Selection of crystals that contain cadmium by formation energy

The aim is to identify, among 13 crystals that contain cadmium, a crystal whose formation energy is −1.303 eV/atom within 0.040 eV/atom. Calculations with MACE-MPA-0 in MACE 0.3.16 are performed on one candidate at a time.

Earlier calculations provide the mean nearest-neighbour distance of each candidate, as listed in the following table.

| candidate | mean nearest-neighbour distance (Å) |
|---|---|
| Mg2ZnCdSeS3 (Amm2) | 2.4678 |
| CdPb4Te5 (C2/m) | 3.1870 |
| Cd6SeS5 (Cm) | 2.5824 |
| Mg3Cd5SeS7 (P3m1) | 2.5286 |
| Mg2Zn2CdSe5 (Imm2) | 2.5578 |
| ZnCd2HgO4 (P3m1) | 2.1428 |
| YCd4SbO4 (P4/mmm) | 2.3720 |
| MgCdS2O8 (Amm2) | 1.5906 |
| ZnCdPb6Se8 (P2/m) | 2.8555 |
| Zn5Cd3S8 (Cm) | 2.3945 |
| GdCdHg (P6_3/mmc) | 3.0328 |
| Cd2As2O7 (Fd-3m) | 1.9629 |
| Cd4Hg2Te5S (P3m1) | 2.7998 |

Among crystals that contain cadmium, previous calculations indicate that a larger mean nearest-neighbour distance generally accompanies a higher formation energy. The search is directed accordingly. For Mg2Zn2CdSe5, the first candidate, the formation energy is found to be −0.910 eV/atom. Since the value exceeds the target, the search turns to a crystal with a smaller mean nearest-neighbour distance, namely ZnCd2HgO4 (2.1428 Å). The result is −0.999 eV/atom. Because this value is above the target, the next calculation concerns Cd2As2O7, whose mean nearest-neighbour distance is smaller, at 1.9629 Å. It returns −1.293 eV/atom. This crystal is therefore the one sought, and the search concludes.